Among 11 crystals that contain tantalum, which one reaches a mean nearest-neighbour distance of 1.8659 Å, within 0.0300 Å? Calculations with PBEsol in the unnamed code go through them one at a time. For every candidate, the mean atomic mass is known in advance, as the table shows.

```
candidate	structure	mean atomic mass (u)
TaRe2	CdI2 type	184.5
TaMo2N3	P6_3/mmc	69.1
HfTa3C4	I4/mmm	96.2
Ta6Nb	R-3	168.4
TaAlCoRu	P4mm	92.0
K2TaSbO6	Fm-3m	47.7
TaGaCu4O8	I-4m2	45.2
HfTaAl3C4	P-6m2	54.3
TaNb2Co3	Cm	90.6
Ti3TaC4	Pm-3m	46.6
Ta2AsP	P-6m2	116.9
```

Earlier results for crystals that contain tantalum show that those with a higher mean atomic mass mostly have a larger mean nearest-neighbour distance, which helps guide the choice. The search opens with TaMo2N3, and the result is 2.1743 Å. That is too high, so a crystal with a lower mean atomic mass is next: TaGaCu4O8, whose mean atomic mass is 45.2 u. It gives 1.8791 Å. This crystal meets the target, so the search is done.